### Finding the biaxial strain in the (100) plane that gives Si4Ge3Sn4C5 (Pm) a chosen mean nearest-neighbour distance

At what biaxial strain in the (100) plane does the mean nearest-neighbour distance of Si4Ge3Sn4C5 (Pm) reach 2.074 Å, to within 0.001 Å? We answer this with PET-OMat-S calculations in UPET. Since calculations could be done at -2.25, -1.5, -0.75 and 0 % only, the question must be answered among these values.

A first calculation at −0.75 % yields 2.087 Å. −2.25 % is the next choice: the value is too high, and stretching a crystal usually moves its atoms apart. It yields 2.074 Å. The result is therefore acceptable and no further runs are needed.